## Search among crystals of two elements for a target minimum direct gap

This section records a search among 12 crystals of two elements for one with a minimum direct gap of 2.225 eV, within 0.200 eV. Each candidate was calculated in turn with WC in Elk. Before the calculations, the crystal structures had been relaxed with r2SCAN.

Below, each candidate is listed with its known mean atomic mass.

| candidate | structure | mean atomic mass (u) |
|---|---|---|
| MgS2 | R-3m | 29.5 |
| PtS | P4_2/mmc | 113.6 |
| TiO2 | P4_2/nmc | 26.6 |
| AsF3 | Fm-3m | 33.0 |
| SiS2 | I-42d | 30.7 |
| MgTe | zinc blende | 76.0 |
| NaCl | rock salt | 29.2 |
| PbTe | P6_3/mmc | 167.4 |
| MgTe | wurtzite | 76.0 |
| NaI | rock salt | 74.9 |
| Li2O | antifluorite | 10.0 |
| ZrO2 | fluorite | 41.1 |

I relied on a trend seen in earlier results for crystals of two elements: where the mean atomic mass is higher, the minimum direct gap mostly falls. The first candidate is TiO2, and its minimum direct gap comes out as 2.521 eV. The result lies above the target, so the next candidate was AsF3, with a higher mean atomic mass of 33.0 u. Its result is 2.723 eV. The rule of thumb failed for AsF3, whose result moved away from the target. The mean atomic mass is not the only factor, so I went on with the search. Since the result is too high, the next candidate has a higher mean atomic mass. I chose ZrO2 (41.1 u), which gives 3.709 eV. The result for ZrO2 moved away from the target, against the rule of thumb, so the mean atomic mass is not all that counts. I continue the search. Since the result is too high, the next candidate has a higher mean atomic mass. I chose MgTe (zinc blende) (76.0 u), which gives 2.295 eV. So this is the crystal that the search was meant to find, reached after four runs.